### Finding the biaxial strain in the (001) plane that gives BaSrBi (I4/mmm) the wanted strain normal to the plane

My target is a strain normal to the plane of 0.5 % for BaSrBi (I4/mmm), with a tolerance of 0.1 %. I vary the biaxial strain in the (001) plane and calculate each setting with PBEsol in VASP 6.6.1. I can only run calculations at the following settings: -2, -1, +1 and +2 %.

My first calculation was at -2 %. The result is 1.0 %. The value so far was too high. Since a crystal that is stretched in a plane usually gets thinner across it, I moved to +1 %, on the side this points to, and obtained -0.5 %. From a straight line through the two most recent points, the target should be near -1.0 %. Running at -1 %, the closest available setting, gives 0.5 %. This meets the target within the tolerance, so I concluded the search after three runs.

For reference, here are the runs from this report in the order in which I carried them out.

| strain (%) | normal strain (%) |
|---|---|
| -2 | 1.0 |
| 1 | -0.5 |
| -1 | 0.5 |